Choice of biaxial strain in the (010) plane for a target volume per atom of Sc7InN8 (C2/m)

We search for the biaxial strain in the (010) plane that brings the volume per atom of Sc7InN8 (C2/m) to 11.505 Å³, within 0.020 Å³, using PBE calculations in the unnamed code. The available settings are limited to -1, -0.5, 0, +0.5 and +1 %.

Starting at +1 %, the result is 11.855 Å³. The current value is too high, and stretching a crystal usually gives it more volume. The search therefore moves to +0.5 %, which yields 11.764 Å³.

A straight line through the two latest results meets the target near -0.92 %, so -1 % is run next. It gives 11.501 Å³. The result is within tolerance, which ends the search after three runs.